This search seeks the share of O replaced by F for which BaRuO3 (P6_3mc) has a lattice parameter c of 5.078 Å, with a tolerance of 0.001 Å. Each run is a PBEsol calculation performed in the unnamed code. Calculations are available only at the following settings: 0, 5.56, 8.33 and 16.67 %.

The first run, at 16.67 %, gives 5.070 Å. The first run lay at the limit of the available settings, and its value is too low. Of the settings left, 5.56 % is taken next. The result is 5.084 Å. A linear estimate from the last two runs places the target near 10.3 %. The closest setting available is 8.33 %, which yields 5.078 Å. This agrees with the target of 5.078 Å within the tolerance, and the search ends after three runs.